We screen 9 films with (110) faces for a maximum atomic spin moment of 3.40 μB, within 0.08 μB, calculating one candidate after another with PBE in VASP 6.6.1. Earlier calculations give the mean nearest-neighbour distance of each candidate, listed below.

```
candidate,crystal structure,film,mean nearest-neighbour distance (Å)
Fe2NiNO(110),I4mm,4.0 Å,1.9071
CoNiSi2(110),Pmm2,4.4 Å,2.3052
NbCrO4(110),I4_1md,7.0 Å,1.9055
Co(110),fcc,5.0 Å,2.3976
Mg5Ni2O7(110),–,"10 Å, Ni at the surface",2.0568
Fe(110),fcc,7.4 Å,2.4514
CoNiCu(110),I4mm,3.5 Å,2.3835
AlFeCo2(110),P4/mmm,4.0 Å,2.3913
Mn2NiAu(110),P4/mmm,8.3 Å,2.5505
```

Earlier results for films with (110) faces show that those with a larger mean nearest-neighbour distance mostly have a larger maximum atomic spin moment, which guides the choice.

We start with Co(110), which gives 1.82 μB.

The value is below the target. A candidate with a larger mean nearest-neighbour distance, Mn2NiAu(110) at 2.5505 Å, gives 3.93 μB.

A linear estimate from the last two results gives a mean nearest-neighbour distance of about 2.5121 Å. The closest remaining candidate, Fe(110) at 2.4514 Å, yields 2.83 μB.

Search outcome: none found. The rule guiding the search, together with the values obtained so far, points to a mean nearest-neighbour distance from 2.4514 Å to 2.5505 Å. None of the remaining candidates lies in this interval. The nearest value, 3.93 μB, was obtained for Mn2NiAu(110).